Our aim is a density of states near the Fermi level of 0.995 states/eV per atom for Zr2Al (I4/mcm), within 0.005 states/eV per atom, by choosing the biaxial strain in the (001) plane. We find the right setting through r2SCAN calculations done with GPAW 26.7.0. For this question, results are available only for -1, -0.5, 0, +0.5 and +1 %.

At +1 %, the first calculation yields 1.041 states/eV per atom. Too high at the first, end-of-range setting. That leaves settings on one side only. The next, 0 %, gives 0.997 states/eV per atom. With this, the target of 0.995 states/eV per atom is met within the tolerance, and we stop.